I looked among 10 crystals that contain antimony for a mean nearest-neighbour distance of 2.812 Å, within 0.020 Å. The mean nearest-neighbour distance was calculated for one candidate after another, with PET-OMAD-S in UPET 0.3.1.

I already had the mean atomic mass for each candidate, as given below.

```
candidate           mean atomic mass (u)
Al6SbAs3P2 (Cm)                       48
AlB3Sb2P2 (Amm2)                      46
NaAu4Sb2 (R-3m)                      151
AlGaIn2Sb4 (P-42m)                   102
AlGaIn3Sb5 (Pm)                      105
Al2GaSb3 (P3m1)                       81
FeSbS (P2_1/c)                        70
Ga4In2Sb5N (P3m1)                     94
InAlSb2 (R-3m)                        96
Al3Sb2P (Imm2)                        59
```

Among crystals that contain antimony, earlier results show that those with a higher mean atomic mass mostly have a larger mean nearest-neighbour distance. I used this to guide the choice.

1. My first calculation was for Ga4In2Sb5N. The result is 2.521 Å.
2. The result lies below the target, so the next candidate was AlGaIn3Sb5, with a higher mean atomic mass of 105 u. Its result is 2.715 Å.
3. Too low, so I looked for a higher mean atomic mass and took NaAu4Sb2 (151 u). The result is 2.825 Å.

I therefore take this crystal as the answer to the search, after three runs in total.